To find the pressure for which the density of Mg2Si (antifluorite) equals 2.061 g/cm³ within 0.007 g/cm³, we run a series of r2SCAN calculations in VASP. Runs can be carried out at 0, 1.5, 3 and 4.5 GPa but not in between or beyond these settings.

A first calculation at 3 GPa yields 2.106 g/cm³. So far the value is too high. Since pressure raises the density, the next run moves to the side that this points to, with 1.5 GPa, and gives 2.060 g/cm³. This meets the tolerance, and the search ends here, having taken two runs in total. Between the runs, an interpolation suggests that 2.061 g/cm³ is reached exactly at about 1.53 GPa.